Which biaxial strain in the (10-10) plane brings ScTlS2 (P6_3/mmc) to the wanted volume per atom?

This report tracks a search: we vary the biaxial strain in the (10-10) plane for ScTlS2 (P6_3/mmc) until its volume per atom reaches 22.01 Å³ within 0.06 Å³, calculating with PBEsol in the unnamed plane-wave code. At present the workflow accepts just the settings -2, -1, 0, +1 and +2 %.

The first run, at 0 %, gives 22.17 Å³.

The current value is too high, and stretching a crystal usually gives it more volume. The next run therefore uses −1 % and returns 21.89 Å³. The search ends without a match. Settings −1 % and 0 % are neighbours and enclose 22.01 Å³, yet both miss the tolerance. Of the two, −1 % gives the closer value, 21.89 Å³, and a linear estimate places the target near −0.6 %.